Using PET-MAD-S 1.6+D3(BJ) in UPET 0.3.1, we calculate the elastic constant C33 of 14 crystals of space group P3m1 that contain nitrogen one at a time until we find one at 372 GPa, within 10 GPa.

Earlier calculations already give the volume per atom for every candidate. These values are collected here.

```
candidate,volume per atom (Å³)
InBPN,13.70
GaInAsN,18.66
AlGa2N3,10.96
Al2InP2N,18.37
Al2BP2N,13.89
YAlInN3,11.63
ZnSiN2,10.31
YScAlN3,11.23
ScGaInN3,10.92
YAlGaN3,10.57
GaBPN,11.64
AlBPN,11.35
AlGaInN3,12.27
Zn2NCl,16.14
```

Among crystals of space group P3m1 that contain nitrogen, a larger volume per atom has mostly gone together with a lower elastic constant C33 in earlier results. That trend helps decide which candidate to try next. The first candidate is YAlInN3, and its elastic constant C33 comes out as 409 GPa. That is too high, so the next candidate should have a larger volume per atom. We chose AlGaInN3, whose volume per atom is 12.27 Å³, and it gives 392 GPa. A linear estimate from the two most recent results gives a volume per atom of about 13.02 Å³. The nearest remaining crystal is InBPN, with 13.70 Å³, and it gives 367 GPa. The result lies close enough to 372 GPa, which makes this crystal the one we wanted. The search ended after three runs.